The volume per atom of Si5SnPbC5 (P3m1) depends on the pressure. Using rev-vdW-DF2 in Quantum ESPRESSO, we search for the setting that brings it to 13.22 Å³, within 0.05 Å³. The setup permits calculations at 0, 1, 2 and 4 GPa, and no other values can be chosen.

The run at 0 GPa serves as a starting point and gives 13.71 Å³. Because the current value is too high and pressure lowers the volume per atom, the setting is moved accordingly. The run at 2 GPa gives 13.33 Å³. The value moved toward the target without reaching it. Continuing in the same direction, 4 GPa gives 13.09 Å³. Although the target of 13.22 Å³ lies between the results for 2 GPa and 4 GPa, which are adjacent among the available settings, neither is close enough. Setting 2 GPa comes closest, with 13.33 Å³. Interpolating linearly, the target would be reached at about 2.9 GPa.